Search among single layers that contain arsenic for a target ionisation energy

Among 10 single layers that contain arsenic, one with an ionisation energy of 5.4 eV (tolerance 0.1 eV) is sought. Each candidate is calculated in turn at the r2SCAN+D3(BJ) level in GPAW 26.7.0. Values of band gap for each candidate, from earlier calculations, are listed below.

```
candidate  band gap (eV)
GeAsSe             2.253
TiZnAs2S8          0.685
GeAs               1.810
As2Te3             0.681
SbAsO4             4.315
AsPTe3             0.545
As2S3              2.533
As2O3              4.457
AsPO4              5.013
B2AsN              1.534
```

Among single layers that contain arsenic, a larger band gap has mostly been found together with a higher ionisation energy in earlier results. This trend is used to select candidates.

Starting with As2S3, the result is 6.1 eV. The result exceeds the target. The next candidate has a smaller band gap: B2AsN (1.534 eV), which gives 5.4 eV. This crystal is the one sought, and the search ends.